Among 11 crystals that contain barium, we look for an elastic constant C11 of 226.46 GPa, within 10.00 GPa. Calculations with SevenNet-l3i5 in SevenNet handle one candidate at a time.

Earlier calculations already give the formation energy of each candidate. The table below lists them.

| candidate | formation energy (eV/atom) |
|---|---|
| BaCaTi2O6 (P4mm) | -3.09 |
| BaSr2Hf3O9 (P4/mmm) | -3.37 |
| Ba3Zr2SnO9 (P-3m1) | -2.90 |
| Ba2SrO3 (P-3m1) | -2.56 |
| Ba2ZrHfO6 (P4/mmm) | -3.31 |
| BaYAs (I4/mmm) | -0.67 |
| Ba2TiTaO6 (Fm-3m) | -3.02 |
| BaSr5GaBiO2 (P4/mmm) | -1.42 |
| BaCaZr2O6 (P4/mmm) | -3.15 |
| BaCu3Ru4O12 (Im-3) | -1.01 |
| Ba2HfPbO6 (I4/m) | -2.55 |

For crystals that contain barium, the formation energy and the elastic constant C11 tend to move in opposite directions. Earlier results show that a higher formation energy mostly means a lower elastic constant C11. The search follows that hint.

Starting with BaSr2Hf3O9, we get 327.60 GPa.

That is too high, so the next candidate should have a higher formation energy. The choice is Ba2HfPbO6, whose formation energy is -2.55 eV/atom. It gives 223.06 GPa.

This crystal matches 226.46 GPa closely enough. The search is over.